## Adjusting the pressure to reach a required mean nearest-neighbour distance of Sn4TeSeS2 (Pm)

For Sn4TeSeS2 (Pm), the pressure is sought at which the mean nearest-neighbour distance comes to 2.6552 Å (within 0.0010 Å). Calculations with PBEsol in the unnamed plane-wave code were used for this. The available settings are limited to 0, 1.5, 3 and 6 GPa.

A first calculation was made at 3 GPa, giving 2.6704 Å. The value so far is too high. Since pressure usually brings the atoms closer together, the next run uses 6 GPa, which gives 2.6557 Å. The target of 2.6552 Å is thus met within tolerance, and the search stops here.